# Determination of the biaxial strain in the (001) plane giving a set in-plane stress for Si5GeSnC5 (Cm)

Target: an in-plane stress of 3.2 GPa within 0.4 GPa for Si5GeSnC5 (Cm). Variable: biaxial strain in the (001) plane. Calculations: PBEsol, the unnamed code. Given: calculations can be carried out at -2, -1, +1 and +2 % and at no intermediate or further setting.

Starting at +1 %: 1.8 GPa. It is known that more stretching needs more tensile stress. With the value too low, the search moves to +2 %, which gives 3.5 GPa. This is close enough to the target, and the search ends here after two runs. Exact value 3.2 GPa: at about +1.82 %, by interpolation between runs.